For VMnS2O2 (Pm), a density of 4.83 g/cm³ is targeted, with a tolerance of 0.02 g/cm³. The pressure is varied, and each setting is calculated with PBEsol in VASP. The available runs cover the settings 0, 4, 8 and 12 GPa. No other setting can be run.

The initial setting is 8 GPa. It gives 4.70 g/cm³. The last result was too low. The correction follows from the fact that pressure raises the density. The next run was made at 12 GPa. This gave 4.82 g/cm³. The run at 12 GPa gives 4.82 g/cm³, which meets the target. In total, two runs were needed.